We are looking for a crystal among 11 tungsten-doped crystals that contain nitrogen with a change in volume per atom of -0.852 %, give or take 0.080 %. Each candidate is calculated in turn with PBE in the unnamed plane-wave code.

Here is the distance to the site's neighbours of each candidate, taken from earlier calculations.

```
candidate  crystal structure                                                                defect  mean distance to neighbours (Å)
TiNb4N5               I4/mmm                                             W-doped, cell of 50 atoms                             2.20
TaAlN2O                   Cc                                             W-doped, cell of 30 atoms                             1.90
ZrHfCN                   R3m                                             W-doped, cell of 28 atoms                             2.27
ZrHfN2                   P-1                                             W-doped, cell of 32 atoms                             2.28
GaN                 wurtzite  W-doped, +0.75% biaxial strain in the (0001) plane, cell of 36 atoms                             2.00
TaMoCN                  P3m1                                             W-doped, cell of 32 atoms                             2.24
Zr2Hf2N3                 R3m                                             W-doped, cell of 28 atoms                             2.24
TiMoN2              P6_3/mmc                                             W-doped, cell of 32 atoms                             2.17
HfTi4N5                 R-3m                                             W-doped, cell of 40 atoms                             2.21
VMoN2               P6_3/mmc                                             W-doped, cell of 32 atoms                             2.10
NbMoN2                  Pmm2                                             W-doped, cell of 32 atoms                             2.18
```

In earlier results for tungsten-doped crystals that contain nitrogen, the crystals with a smaller change in volume per atom were mostly the ones with a larger distance to the site's neighbours, so we use the distance to the site's neighbours to guide the search. First up is W-doped TiNb4N5, with a change in volume per atom of -0.207 %. To bring the value down, we choose a crystal with a larger distance to the site's neighbours, namely W-doped ZrHfN2 (2.28 Å). The result is -1.004 %. A straight line through the last two results puts the target at a distance to the site's neighbours of about 2.26 Å. Of the candidates left, W-doped ZrHfCN comes nearest (2.27 Å), and it gives -1.159 %. The result for W-doped ZrHfCN went the wrong way, so the distance to the site's neighbours alone does not decide it. We continue with the search. Since that falls short, we go for a smaller distance to the site's neighbours. W-doped HfTi4N5, with a distance to the site's neighbours of 2.21 Å, gives -0.873 %. This is close enough to the target of -0.852 %, so the search ends with this crystal after four runs.